# Search for a target maximum zone-centre phonon frequency without LO shift among crystals of space group I4/m that contain oxygen

From a set of 11 crystals of space group I4/m that contain oxygen, a crystal with a maximum zone-centre phonon frequency without LO shift of 729.39 cm⁻¹, within 20.00 cm⁻¹, is to be found. For this, PBEsol calculations in the unnamed plane-wave code are carried out on one candidate after another.

The following table gives, for each candidate, the volume per atom taken from earlier calculations.

```json
[
  {"candidate": "Sr2MgMoO6", "volume per atom (Å³)": 12.163},
  {"candidate": "TaPb2BiO6", "volume per atom (Å³)": 14.809},
  {"candidate": "Sr2ZrTaO6", "volume per atom (Å³)": 13.316},
  {"candidate": "Ba4MgO5", "volume per atom (Å³)": 18.309},
  {"candidate": "Ba4CaO5", "volume per atom (Å³)": 19.221},
  {"candidate": "Sr2HfTiO6", "volume per atom (Å³)": 12.617},
  {"candidate": "Ba4SrO5", "volume per atom (Å³)": 19.896},
  {"candidate": "Ca2ZrTiO6", "volume per atom (Å³)": 11.998},
  {"candidate": "Sr2ZrTiO6", "volume per atom (Å³)": 12.711},
  {"candidate": "Sr2ZrHfO6", "volume per atom (Å³)": 13.600},
  {"candidate": "Ba2HfPbO6", "volume per atom (Å³)": 14.890}
]
```

In earlier results for crystals of space group I4/m that contain oxygen, the volumes per atom and maximum zone-centre phonon frequencies without LO shift mostly move in opposite directions: a larger volume per atom goes with a lower maximum zone-centre phonon frequency without LO shift. The search draws on this. The first calculation concerns Ba4SrO5. Its maximum zone-centre phonon frequency without LO shift comes out at 301.43 cm⁻¹. To bring the result up, a candidate with a smaller volume per atom is needed. The next calculation is for Sr2ZrHfO6, with a volume per atom of 13.600 Å³, and gives 807.40 cm⁻¹. From the last two results, a straight line gives a volume per atom of about 14.571 Å³ as the estimate for the target. The candidate closest to it among those remaining is TaPb2BiO6 (14.809 Å³), for which the calculation gives 764.21 cm⁻¹. On a linear estimate from the last two results, the target corresponds to a volume per atom of about 15.784 Å³. The nearest remaining candidate is Ba2HfPbO6, with 14.890 Å³. It gives 728.26 cm⁻¹. This lies within the tolerance, and the crystal is accordingly the one being looked for.